InSb (zinc blende): volume per atom against biaxial strain in the plane normal to [001]

Aim: find the biaxial strain in the plane normal to [001] at which InSb (zinc blende) has a volume per atom of 34.45 Å³ (tolerance 0.06 Å³). Method: PBEsol, run in the unnamed plane-wave code. The available settings are -3, -2.5, -2, -1.5, -1, -0.5, 0, +0.5, +1, +2.5 and +3 %. No runs are possible between or beyond them.

Starting at +0.5 % gives 34.78 Å³. −2 % next, because the value is too high and stretching a crystal usually gives it more volume. Result: 33.98 Å³.

The last two runs, joined by a straight line, meet the target at roughly −0.53 %. Using −0.5 %, the nearest available, gives 34.47 Å³. Inside the tolerance, so search finished. Total: three runs.